Runs in Quantum ESPRESSO with rVV10 are used to find the biaxial strain in the (001) plane at which the density of TaC (rock salt) comes to 13.880 g/cm³, to within 0.040 g/cm³. The choice is restricted to -1.6, -0.8, 0, +0.8 and +1.6 %.

First run at 0 %: the result is 14.074 g/cm³.

The value so far is too high. Since stretching a crystal usually lowers its density, the next setting is +0.8 %, on the side this points to. It gives 13.882 g/cm³. That is within the tolerance, so the search ends here.